At what biaxial strain in the (001) plane is the density of Y2Mn2O7 (Fd-3m) equal to 5.32 g/cm³, within 0.01 g/cm³? We settle this with SevenNet-l3i5 calculations in SevenNet 0.13.0. Only the settings -1.5, -0.75, 0, +0.75 and +1.5 % can actually be computed here.

We start at +0.75 % and get 5.18 g/cm³.

The current value is too low. From physics, stretching a crystal usually lowers its density, so the search moves on to 0 %. The result is 5.22 g/cm³.

The last two runs, joined by a straight line, point to roughly -1.88 %. We take -1.5 %, the nearest option, which gives 5.32 g/cm³.

That is within the tolerance, so the search ends here after three runs.